Target maximum zone-centre phonon frequency without LO shift among crystals of space group Pmm2

I look among 8 crystals of space group Pmm2 for one with a maximum zone-centre phonon frequency without LO shift of 206 cm⁻¹ within 8 cm⁻¹, calculating each candidate in turn with PET-OMat-S in UPET 0.3.1.

The mean nearest-neighbour distance of each candidate is known from earlier calculations and is listed below.

| candidate | mean nearest-neighbour distance (Å) |
|---|---|
| ZrTiNb2Si4 | 2.615 |
| Co5Ni3Si2Ge2 | 2.333 |
| Pt2SiGe | 2.534 |
| Cu4Ag3Rh | 2.643 |
| Cu12Sn3Sb | 2.624 |
| Cu3BiP | 2.395 |
| TaWSiC | 2.318 |
| TiAlCu6 | 2.558 |

My choice was guided by earlier results for crystals of space group Pmm2. In these, a larger mean nearest-neighbour distance mostly comes with a lower maximum zone-centre phonon frequency without LO shift.

Cu3BiP comes first, and its maximum zone-centre phonon frequency without LO shift is 363 cm⁻¹. The result is too high. I move to a larger mean nearest-neighbour distance and try TiAlCu6 (2.558 Å), which gives 284 cm⁻¹. Since the value is above the target, I choose Cu4Ag3Rh, whose mean nearest-neighbour distance is larger at 2.643 Å. Its result is 213 cm⁻¹. This is the crystal I was looking for.